Among 11 crystals that contain boron, one with a minimum direct gap of 1.828 eV is sought. The tolerance is 0.100 eV. Calculations run one by one with VASP and rVV10. The following table shows the formation energy for each candidate. The values come from earlier calculations.

```
candidate  structure  formation energy (eV/atom)
AlGa2B2N5       Imm2                       −0.74
BN          P6_3/mmc                       −1.34
AlGa2BN4          Cm                       −0.40
AlBN2           Amm2                       −0.89
ScB2N3          Amm2                       −0.89
AlB3N4          C2/m                       −1.02
GaB2As3         Imm2                        0.04
GaB2N3           R32                       −0.51
AlB5P6         P-62m                        0.03
Al4B4PN7          Pm                       −0.82
AlB2N3          Fmm2                       −1.13
```

Among crystals that contain boron, a higher formation energy mostly goes with a smaller minimum direct gap. This rule comes from earlier results. It is used to pick the next candidate. The search starts with AlGa2B2N5. The result is 2.961 eV. The value is too high. The search moves to a higher formation energy. For AlGa2BN4, with −0.40 eV/atom, the result is 1.799 eV. This result meets the target of 1.828 eV. The search ends with this crystal.